Share of Ga replaced by In needed for a chosen formation energy in AlGa5Se6 (single layer)

The formation energy of AlGa5Se6 (single layer) should come to −0.5849 eV/atom, give or take 0.0030 eV/atom. We vary the share of Ga replaced by In and compute the formation energy with PBE in GPAW. The search is limited to 0, 20, 60, 80 and 100 %. Runs at other settings are not possible.

A first calculation at 80 % returns −0.5764 eV/atom. This is too high. One run does not show which way to go, so we try 20 %. It gives −0.6070 eV/atom.

From the last two runs, a straight line hits the target at roughly 63 %. At 60 %, the closest setting, the result is −0.5836 eV/atom. The value is close enough. The search ends after three runs.

The runs appear below in the order in which they were done.

| share replaced (%) | formation energy (eV/atom) |
|---|---|
| 80 | −0.5764 |
| 20 | −0.6070 |
| 60 | −0.5836 |